# A Sommerfeld coefficient to order: picking from crystals that contain molybdenum

One by one, 13 crystals that contain molybdenum can be calculated with PBEsol+DMFT in w2dynamics 1.1.5 on the bands of Quantum ESPRESSO 7.5. The question is which of them has a Sommerfeld coefficient of 2.21 mJ/(K²·mol of atoms), within 0.07 mJ/(K²·mol of atoms). These calculations start from structures that had already been relaxed with r2SCAN. DMFT describes the paramagnet at 600 K.

The following table lists the quasiparticle mass enhancement of the candidates, known from earlier calculations.

```
candidate  structure  mass enhancement
AlCuMo          Imma              1.10
RhMo3          Pm-3n              1.17
TiTaMo4         Cmmm              1.09
Al2Ru3Mo3        R32              1.15
HfNbMo2N4     P4/mmm              1.24
HfTaMoC3        Imm2              1.07
Nb2Mo2CN3       P3m1              1.09
WMoSi4        P4/nmm              1.03
W3Mo2C5        P-6m2              1.03
Zr3MoSi2        Fmm2              1.04
WMoN2          P-6m2              1.08
Mo2P3          P-6m2              1.08
ZrMoN2         P-6m2              1.05
```

The search is guided by earlier results for crystals that contain molybdenum, in which a larger quasiparticle mass enhancement usually came with a larger Sommerfeld coefficient. First up is Nb2Mo2CN3, which gives 0.72 mJ/(K²·mol of atoms). That is too low, so the next candidate should have a larger quasiparticle mass enhancement: Al2Ru3Mo3, at 1.15. It gives 2.23 mJ/(K²·mol of atoms). This is the crystal the search was looking for, found after two runs.